Which of 12 films that contain boron has a surface energy of 0.907 J/m², within 0.100 J/m²? To answer this, candidates are calculated one after another using PET-MAD-S 1.6+D3(BJ) in UPET. The mean nearest-neighbour distance of each candidate is known from earlier calculations and is listed below.

| candidate | crystal structure | film | mean nearest-neighbour distance (Å) |
|---|---|---|---|
| B6P(10-11) | R-3m | 9.5 Å | 1.7389 |
| Al2In2BAs5(010) | Cm | 7.9 Å | 2.3231 |
| AlIn2BN4(100) | I-4 | 4.6 Å | 1.7471 |
| GaB2AsN2(010) | Cm | 4.5 Å | 1.6562 |
| Al2BAsP2(100) | I-4m2 | 3.6 Å | 2.0956 |
| SrB6(110) | Pm-3m | 8.9 Å | 1.8529 |
| Al2InBP4(11-20) | P3m1 | 9.4 Å | 2.2099 |
| Al4BSb5(100) | Imm2 | 8.4 Å | 2.4980 |
| AlBN2(11-20) | P3m1 | 10.0 Å | 1.5967 |
| AlBSbAs(11-20) | R3m | 3.9 Å | 2.1512 |
| VBS4(100) | I-4 | 10.1 Å | 1.9391 |
| GaB2As3(100) | Imm2 | 7.2 Å | 2.0972 |

In earlier work on films that contain boron, those with a larger mean nearest-neighbour distance were mostly found to have a lower surface energy. Candidates are picked with this in mind.

First to be calculated is Al2InBP4(11-20), with a surface energy of 0.592 J/m².

With the value below the target, a candidate with a smaller mean nearest-neighbour distance is needed, and AlBSbAs(11-20) (2.1512 Å) gives 0.868 J/m².

The result is within tolerance of the target, which identifies this as the crystal sought.